At which thickness of a film with (110) faces does the ionisation energy of AgGaS2 (I-42d) come to 5.97 eV, within 0.01 eV? This is found out here by a series of calculations with PBEsol, carried out in the unnamed code. The choice of settings is limited, since a run can be set up only at 6, 10, 14 and 18 Å.

At 14 Å, the first run gives 5.94 eV.

The result is too low, but with only one run it is not known which way the setting should be changed. A second run is therefore made at 18 Å, and 5.87 eV is obtained.

The value has moved away from the target. The setting is therefore changed in the other direction, to 6 Å, where 6.02 eV is obtained.

The target lies between the results at 6 Å and 14 Å, so the next run is made at 10 Å, between the two. It gives 5.97 eV.

The result is close enough to the target, 5.97 eV, and no further runs are needed. In total, four runs were made.